Goal: a density of 8.04 g/cm³ (within 0.02 g/cm³) for NbWMo2Se8 (Pmm2), reached by changing the biaxial strain in the (010) plane. Calculations were done with GFN1-xTB in tblite 0.8.0. Only the settings -0.8, 0, +0.8 and +1.6 % were available for the runs.

At +1.6 %, the first calculation gave 7.83 g/cm³. Because stretching a crystal usually lowers its density and the last result was too low, the next setting followed directly: 0 %. Its run gave 8.05 g/cm³. The value was within the tolerance, so we stopped after two runs.